Picking from films with (10-10) faces by surface energy

Which of these 10 films with (10-10) faces reaches a surface energy of 0.25 J/m² within 0.06 J/m²? Running them in turn with SevenNet-0 in SevenNet. Known from earlier runs: the mean nearest-neighbour distance of each candidate. See the table.

| candidate | crystal structure | film | mean nearest-neighbour distance (Å) |
|---|---|---|---|
| TlBiTe2(10-10) | R-3m | 5.3 Å | 3.07 |
| Li5Al4(10-10) | P-3m1 | 3.8 Å | 2.70 |
| Sn3Te2Se(10-10) | P-3m1 | 7.6 Å | 2.90 |
| AlCo(10-10) | R-3m | 4.7 Å | 2.42 |
| ThAlRh(10-10) | P-62m | 12.3 Å | 2.73 |
| ScNbInC(10-10) | P6_3mc | 14.1 Å | 2.38 |
| RhPb(10-10) | P6/mmm | 11.4 Å | 2.77 |
| GaInN2(10-10) | R-3m | 3.7 Å | 2.02 |
| AlN(10-10) | wurtzite | 8.1 Å | 1.83 |
| Al3Cu2(10-10) | P-3m1 | 10.8 Å | 2.45 |

Earlier results on films with (10-10) faces: as the mean nearest-neighbour distance rises, the surface energy mostly falls. A larger mean nearest-neighbour distance usually means a lower surface energy. This guides which candidate to try.

Began with ScNbInC(10-10), which gives 1.66 J/m².

Too high. Next comes TlBiTe2(10-10), whose mean nearest-neighbour distance is larger at 3.07 Å. Its result is 0.15 J/m².

From the last two results, a straight line points to a mean nearest-neighbour distance of about 3.02 Å. Ran Sn3Te2Se(10-10) (2.90 Å): 0.22 J/m².

So this crystal meets the target of 0.25 J/m². Search finished after three runs.